Among 13 crystals of space group Cmmm, we searched for one with a density of 14.673 g/cm³, within 0.200 g/cm³, calculating the density with PET-OMat-S in UPET for one candidate at a time. The mean atomic mass, already known for every candidate, is listed in the following table.

| candidate | mean atomic mass (u) |
|---|---|
| CdSn2Pb3Se6 | 120 |
| VSnO4 | 39 |
| TiNi2RuSi8 | 41 |
| LaGa2Ni | 84 |
| W2TeS6O3 | 61 |
| VIr | 122 |
| RuSnS4 | 58 |
| Al6Ni2CuPt3 | 77 |
| HfTiC | 79 |
| Al3RhRu2 | 64 |
| Re3MoO12 | 53 |
| Fe9Pt2Ge | 80 |
| Mg3Sn | 48 |

For crystals of space group Cmmm, earlier results indicated that the density was mostly higher when the mean atomic mass was higher. The choice of candidates followed this trend.

The first candidate was Re3MoO12, with a calculated density of 6.423 g/cm³.

The value lay below the target, and the search moved to a higher mean atomic mass. The candidate VIr, with a mean atomic mass of 122 u, gave 14.586 g/cm³.

This crystal was accordingly the one sought, and no further candidates were examined after two runs.